# Tuning the density of Al3GaSb4 (P-4m2) by pressure

The question is at which pressure the density of Al3GaSb4 (P-4m2) reaches 4.76 g/cm³, within 0.03 g/cm³. Calculations with PET-MAD-S 1.6 in UPET answer it. Runs are available only at 0, 2, 4 and 8 GPa.

Run one is at 0 GPa and gives 4.50 g/cm³.

So far the result is too low. Because pressure raises the density, the search moved to 2 GPa. That run gave 4.67 g/cm³.

The step went the right way. It did not reach the target, so 4 GPa is next. It gives 4.82 g/cm³.

No available setting reaches 4.76 g/cm³ within the tolerance. The bracketing neighbours are 2 GPa and 4 GPa. The closest result is 4.82 g/cm³, from 4 GPa. A straight line through both results crosses the target at roughly 3.2 GPa.